# Search among crystals of space group P3m1 that contain nitrogen for a set maximum zone-centre phonon frequency without LO shift

Task: find which of 8 crystals of space group P3m1 that contain nitrogen has a maximum zone-centre phonon frequency without LO shift of 662 cm⁻¹, within 3 cm⁻¹. The maximum zone-centre phonon frequency without LO shift is calculated for one candidate at a time, with PET-OMAD-S in UPET. The candidates and their mean nearest-neighbour distance, as found in earlier calculations, are as follows.

```json
[
  {"candidate": "Y3Sc2GaN6", "mean nearest-neighbour distance (Å)": 2.301},
  {"candidate": "Al5GaAs2N4", "mean nearest-neighbour distance (Å)": 1.998},
  {"candidate": "Y3Sc2AlN6", "mean nearest-neighbour distance (Å)": 2.289},
  {"candidate": "Ga3In2AsN6", "mean nearest-neighbour distance (Å)": 1.992},
  {"candidate": "Y3Sc2InN6", "mean nearest-neighbour distance (Å)": 2.334},
  {"candidate": "YSc2In3N6", "mean nearest-neighbour distance (Å)": 2.295},
  {"candidate": "Al3P2N", "mean nearest-neighbour distance (Å)": 2.130},
  {"candidate": "Hf2NbC2N", "mean nearest-neighbour distance (Å)": 2.239}
]
```

Earlier results for crystals of space group P3m1 that contain nitrogen show that a larger mean nearest-neighbour distance mostly goes with a lower maximum zone-centre phonon frequency without LO shift. This guides the choice. The first run is on Y3Sc2InN6. It gives 596 cm⁻¹. Too low, so we look for a smaller mean nearest-neighbour distance. Al3P2N has 2.130 Å. It gives 660 cm⁻¹. This is the crystal that was looked for. The search ends after two runs.